## Finding the pressure at which LaSc2AlO6 (R3) attains a chosen change in volume per atom

I sought the pressure at which the change in volume per atom of LaSc2AlO6 (R3) reaches −5.24 % within 0.20 %, using MACE-MPA-0 calculations in MACE. Calculations can be carried out only at the following settings: 3, 6, 9 and 12 GPa.

I started the search at 3 GPa, which gave −1.93 %. Starting from an extreme setting gave a value that was too high. With every remaining setting on one side, 9 GPa was tried next, and the result was −5.20 %. The result agrees with the target within the tolerance, and the search was complete after two runs.